### Reaching a target mean nearest-neighbour distance for InAg3 (Cu3Au type) by varying the strain along [111] under uniaxial stress

At which strain along [111] under uniaxial stress does the mean nearest-neighbour distance of InAg3 (Cu3Au type) reach 2.975 Å, within 0.002 Å? We answer this with PET-OMat-S calculations in UPET. We can run calculations at 0, +1.2, +2.4 and +3.6 %, and at no other settings.

The search begins at 0 %, with a result of 2.995 Å.

With the first run already at an end of the range and its value too high, there was just one direction left to go. Moving that way to +2.4 % gave 2.975 Å. Since this lies within the tolerance, no further runs are needed.